### Which biaxial strain in the (0001) plane gives MoTeSe (P6_3mc) the wanted strain normal to the plane

This section looks for the biaxial strain in the (0001) plane at which the strain normal to the plane of MoTeSe (P6_3mc) is −0.37 %, within 0.07 %. All runs use PBE+D3(BJ) in GPAW. The accessible settings are limited to -1.6, -0.8, +0.8 and +1.6 %, and no intermediate values can be run.

At +1.6 %, the first run gives −0.68 %. At this stage the value is too low. Given that a crystal that is stretched in a plane usually gets thinner across it, −0.8 % is the setting to try next, and it gives 0.34 %. Using a straight line through the last two runs, the estimate is about +0.87 %. The nearest setting, +0.8 %, yields −0.34 %. This is within the tolerance of the target, and the search ends.